Using PBE in VASP 6.6.1, I searched for the biaxial strain in the (110) plane at which ZnO (rock salt) has a volume per atom of 10.10 Å³, to within 0.02 Å³. The available runs cover -3, -2, -1 and 0 % and nothing in between.

The run at 0 % comes out at 10.21 Å³. At this point the value was too high, and it is known that stretching a crystal usually gives it more volume. Following that, I tried -1 %, which gave 10.10 Å³. That is close enough, so no further runs were needed.